### Adjusting the pressure to obtain a chosen mean nearest-neighbour distance for Bi2AsSeCl (I-4m2)

To find the pressure at which Bi2AsSeCl (I-4m2) has a mean nearest-neighbour distance of 2.9473 Å, within 0.0030 Å, a series of LDA calculations was run in CP2K 2026.2. Runs can be performed at 0, 0.5, 1 and 2 GPa, and at no settings in between.

Starting from 1 GPa, the first result is 2.9533 Å.

At this point the result is too high. It is known that pressure usually brings the atoms closer together. This points the search toward 2 GPa, where the value is 2.9406 Å.

Both neighbouring settings, 1 GPa and 2 GPa, miss the tolerance, although the target of 2.9473 Å lies between their results. The search therefore reports 1 GPa as the closest, with 2.9533 Å. Interpolating linearly between the two results gives an estimate of about 1.47 GPa.